### Searching over biaxial strain in the (0001) plane for a target mean nearest-neighbour distance in Mg3Hg2SeS4 (R3m)

Our question: at what biaxial strain in the (0001) plane does the mean nearest-neighbour distance of Mg3Hg2SeS4 (R3m) reach 2.4811 Å, within 0.0020 Å? We answer it with PBEsol calculations in VASP 6.6.1. Our choice is limited to -2, -1, 0, +1 and +2 %. Any other setting is outside what we can compute.

First try: -1 %. This gives 2.4858 Å. We are too high at the moment. Recall that stretching a crystal usually moves its atoms apart. This points us to -2 %, which gives 2.4781 Å. Neither -2 % nor -1 % works. They are neighbouring settings, and the target of 2.4811 Å lies between their results, but outside the tolerance of each. The best we can offer is -2 %, with 2.4781 Å. A straight line between the two points crosses the target at about -1.6 %.